## Y3InN4 (Pmmm): choosing the share of Y replaced by Al to obtain a given lattice parameter a

For Y3InN4 (Pmmm), the aim is a lattice parameter a of 3.172 Å, within 0.020 Å, and the quantity to be varied is the share of Y replaced by Al. The calculations were carried out at the PBEsol level in VASP. Calculations are, however, available only at 0, 33.3, 66.7 and 100 %, so the answer must be drawn from these settings alone.

A first calculation at 33.3 % produces 3.263 Å. The value exceeds the target. Since one run alone does not reveal the direction of change, a further calculation is performed at 100 %, yielding 2.966 Å. Taking the last two results to lie on a straight line gives an estimate of about 54 %, and the run is made at the nearest available setting, 66.7 %. It gives 3.181 Å. This agrees with the target of 3.172 Å to within the tolerance, and the search ends after three runs.